At which pressure does the band gap of Li8HfO6 (R-3) reach 5.563 eV, within 0.009 eV? We answer this with calculations using PBEsol in VASP 6.6.1. Runs are available at 0, 3, 6, 9 and 12 GPa and at no other settings.

To begin, we try 3 GPa. The result is 5.476 eV. We are below the target, so we need a second point to see the trend. At 6 GPa we get 5.521 eV. A linear estimate from the last two runs points to about 8.8 GPa. The nearest setting available is 9 GPa, and there the result is 5.561 eV. That is within the tolerance, and no further runs are needed.